The goal was to identify which of 12 crystals that contain yttrium has a maximum zone-centre phonon frequency without LO shift of 251.5 cm⁻¹ to within 30.0 cm⁻¹. For this purpose, the maximum zone-centre phonon frequency without LO shift was calculated with PBEsol in VASP, one candidate after another. Earlier calculations provide the mean nearest-neighbour distance for each candidate, and these values are collected in the following table.

```
candidate,mean nearest-neighbour distance (Å)
YScGaN3 (Imm2),2.1928
LuYO3 (P-3m1),2.2254
YPd2Pb (Heusler),2.9369
YAl3 (Cu3Au type),2.9842
YAgSe2 (P3m1),2.6425
YTlTe2 (R-3m),3.1436
YSc2InN4 (P2/m),2.2744
YSc2AlN4 (Pmmm),2.1730
YSc2InN4 (C2/m),2.2723
Y2ScAlN4 (P2/m),2.2469
YNi2B2C (I4/mmm),1.8465
YNbSN2 (P-6m2),2.1853
```

Since earlier results for crystals that contain yttrium show that a lower maximum zone-centre phonon frequency without LO shift is mostly found where the mean nearest-neighbour distance is larger, the search was directed accordingly.

1. The search started with YPd2Pb, whose maximum zone-centre phonon frequency without LO shift comes out as 155.8 cm⁻¹.
2. The value falls short of the target, and we therefore selected YAgSe2, whose mean nearest-neighbour distance of 2.6425 Å is smaller. Its calculation gives 208.9 cm⁻¹.
3. A straight line through the last two results puts the target at a mean nearest-neighbour distance of about 2.4063 Å. Of those left, YSc2InN4 (P2/m) comes nearest (2.2744 Å), and it gives 610.2 cm⁻¹.

The search does not yield a crystal with the desired properties. On the basis of the results already in hand and the rule that directed the choice of candidates, such a crystal would have a mean nearest-neighbour distance from 2.2744 Å to 2.6425 Å, but none of the untried candidates lies in this range. The nearest approach to it came from YAgSe2, with 208.9 cm⁻¹.